The goal is a minimum direct gap of 2.120 eV, within 0.080 eV, among 14 crystals that contain arsenic. The candidates are calculated one by one with HLE17 in VASP. The geometries were taken from an earlier relaxation with r2SCAN.

The following table lists the mean atomic mass of all candidates, which is already available.

| candidate | mean atomic mass (u) |
|---|---|
| AlAs (P4_2/mnm) | 50.95 |
| Al2GaBiAs2 (I-4m2) | 80.42 |
| AlInAsP (R3m) | 61.92 |
| Al2GaSbAs2 (I-4m2) | 65.88 |
| Ga2AsP (Cm) | 61.34 |
| Al3GaInAs5 (R3m) | 64.01 |
| Ba3As2O8 (R-3m) | 53.06 |
| Al3In2As3P2 (R3m) | 59.73 |
| Ga2BSbAs2 (P3m1) | 70.31 |
| AlIn2As2P (Cm) | 72.91 |
| Al2GaAs2P (I-4m2) | 50.75 |
| B2AsP (Cm) | 31.88 |
| AlIn2SbAs2 (Cm) | 88.04 |
| Al3B2As3P2 (R3m) | 38.93 |

Among crystals that contain arsenic, a higher mean atomic mass has mostly gone together with a smaller minimum direct gap in earlier results. We use this to choose the next candidate.

For AlIn2As2P, the first candidate, the calculation yields 0.912 eV. Below target. The next choice is Al3In2As3P2, with a lower mean atomic mass of 59.73 u. Its result is 1.176 eV. Below target. A candidate with a lower mean atomic mass is taken: Al2GaAs2P, mean atomic mass = 50.75 u, giving 1.964 eV. Because the result is too low, we choose Al3B2As3P2 next, whose mean atomic mass of 38.93 u is lower. Its value is 0.900 eV. The result for Al3B2As3P2 moved away from the target, against the rule of thumb, so the mean atomic mass is clearly not all that counts. The search continues. Because the result is too low, we choose B2AsP next, whose mean atomic mass of 31.88 u is lower. Its value is 2.104 eV. That matches the target of 2.120 eV closely enough, and this crystal is the one the search was after.